Task: pick out, from 9 crystals of four elements, one with a maximum zone-centre phonon frequency without LO shift of 315.02 cm⁻¹ (within 30.00 cm⁻¹). The maximum zone-centre phonon frequency without LO shift comes from PBE+D3(BJ) runs in VASP 6.6.1, one crystal per run. The known values of mean atomic mass for the candidates are as follows.

| candidate | mean atomic mass (u) |
|---|---|
| AgBiAsI (R3m) | 129.67 |
| AlGaSeS (P3m1) | 51.93 |
| W2Mo2SeS7 (Pm) | 71.91 |
| LiSe2ClO2 (Imm2) | 38.72 |
| ScSbTe2Se (R3m) | 100.18 |
| ZrPtSe2S2 (P2/m) | 84.73 |
| Ga4Te2SeS (Pm) | 80.64 |
| GaBAsN (P-6m2) | 42.37 |
| GaB3P2N2 (Pmm2) | 24.01 |

Earlier work on crystals of four elements helps here. In those crystals, the maximum zone-centre phonon frequency without LO shift mostly falls as the mean atomic mass rises. So we pick candidates accordingly. Our first choice is AlGaSeS. The calculation gives 474.26 cm⁻¹. A higher mean atomic mass should bring the value down. So we try W2Mo2SeS7, at 71.91 u. The result is 445.48 cm⁻¹. Too high. The next candidate should have a higher mean atomic mass. We take Ga4Te2SeS (80.64 u), which gives 306.63 cm⁻¹. This is the crystal we were looking for.